Solution: choosing the share of Zr replaced by Hf that gives ZrN (rock salt) its wanted Debye temperature

Using PET-OMAD-S in UPET 0.3.1, runs at several settings of share of Zr replaced by Hf are made until the Debye temperature of ZrN (rock salt) lies within 6.0 K of 577.8 K. Runs can be done only at 0, 25, 50, 75 and 100 %.

To begin, 50 % is tried, giving 540.1 K. Since the value is too low and a single run gives no direction, a second run follows at 25 %, with 576.8 K. Since this lies within the tolerance of the target value, no further runs are needed.